To find the thickness of a film with (10-10) faces that brings the minimum direct gap of BP (wurtzite) to 1.382 eV (within 0.020 eV), I ran a series of PBE calculations with Quantum ESPRESSO. For this one, runs can be done at 8.3, 11.1, 13.9 and 16.6 Å and nowhere in between.

I started at 13.9 Å, which gives 1.464 eV. Too high, but a single run doesn't show the trend. A second run at 16.6 Å gives 1.395 eV. That meets the target within the tolerance, and the search ends here.